## Picking one of the crystals that contain arsenic by its volume per atom

Out of 12 crystals that contain arsenic, I wanted one whose volume per atom came to 25.13 Å³ within 0.50 Å³. I ran PET-OMat-S+D3(BJ) calculations in UPET, one candidate after another. The mean atomic mass of each candidate was already known and is listed below.

| candidate | structure | mean atomic mass (u) |
|---|---|---|
| AlGa3As2P2 | Cm | 55.99 |
| Ga7Sb3As3P | P1 | 79.22 |
| B6As | R-3m | 19.97 |
| In5As4P | Cm | 90.48 |
| Al5As2P3 | I-4m2 | 37.77 |
| InAs | wurtzite | 94.87 |
| AsOF | Cc | 36.64 |
| IrAs2 | P2_1/c | 114.02 |
| Al2GaAsP2 | P3m1 | 43.43 |
| GaInSbAs | P3m1 | 95.31 |
| Ag2BiAsS4 | C2/m | 78.49 |
| CaCdAsCl | P-6m2 | 65.72 |

For crystals that contain arsenic, a higher mean atomic mass had mostly gone with a larger volume per atom in earlier results. I chose candidates with that in mind. The first candidate was Al5As2P3, and its volume per atom came out as 21.22 Å³. The result was below the target, so the next candidate needed a higher mean atomic mass. I chose AlGa3As2P2 (55.99 u), which gave 21.47 Å³. Since the value was too low, I went for Ag2BiAsS4, with a higher mean atomic mass of 78.49 u. It came out at 19.91 Å³. The step to Ag2BiAsS4 led away from the target, against expectation, so the mean atomic mass did not tell the whole story. The search continued. Since the value was too low, I went for GaInSbAs, with a higher mean atomic mass of 95.31 u. It came out at 28.71 Å³. A straight line through the last two results put the target at a mean atomic mass of about 88.47 u. Of the crystals left, In5As4P came nearest (90.48 u), and it gave 27.95 Å³. Too high, so I moved to a lower mean atomic mass and tried Ga7Sb3As3P, whose mean atomic mass is 79.22 u. The result was 24.84 Å³. With this crystal inside the tolerance, the search was complete after six runs.